The task: find the biaxial strain in the (001) plane at which Ag5Cl4F (I4/mmm) has a band gap of 1.565 eV, to within 0.005 eV. We compute with GFN1-xTB in tblite. The set of possible settings consists of -1.2, 0, +1.2 and +2.4 % and nothing in between.

At 0 %, the first calculation yields 1.500 eV. That is too low, and one run does not show which way to go, so we try +2.4 %. It gives 1.575 eV.

The target lies between the results at 0 % and +2.4 %, so we run at +1.2 %, between them. It gives 1.563 eV. The result meets the target 1.565 eV within the tolerance, and we stop here after three runs.